The task was to find a crystal with a mean nearest-neighbour distance of 2.614 Å, within 0.030 Å, among 13 crystals that contain manganese. Calculations used HSE06 in the unnamed code, one crystal after another. The table below lists the known mean atomic mass of each candidate.

| candidate | mean atomic mass (u) |
|---|---|
| Mn2CdReGe2 (Cccm) | 92 |
| MgMnW2O8 (P-1) | 48 |
| MnFe7 (Fm-3m) | 56 |
| La2MnCdO6 (R3) | 54 |
| Mn2B (I4/mcm) | 40 |
| MgMnW2O8 (P2) | 48 |
| MnCo5Ni2 (I4/mmm) | 58 |
| Sr2MnO3 (Immm) | 46 |
| MnWO4 (P2/c) | 50 |
| KLiMnCl6 (P312) | 35 |
| TiMnIrGe (F-43m) | 92 |
| SrMnF6 (Fm-3m) | 32 |
| Mn3Cd2Re3Ge4 (Cmmm) | 103 |

Earlier results for crystals that contain manganese showed a pattern. Those with a higher mean atomic mass mostly had a larger mean nearest-neighbour distance. This guided the choice.

The search began with Mn2B, which gave 2.094 Å. Below the target. A crystal with a higher mean atomic mass was needed. We took Mn2CdReGe2 (92 u), which gave 2.615 Å. That result lay within the tolerance. This was the crystal looked for, found after two runs.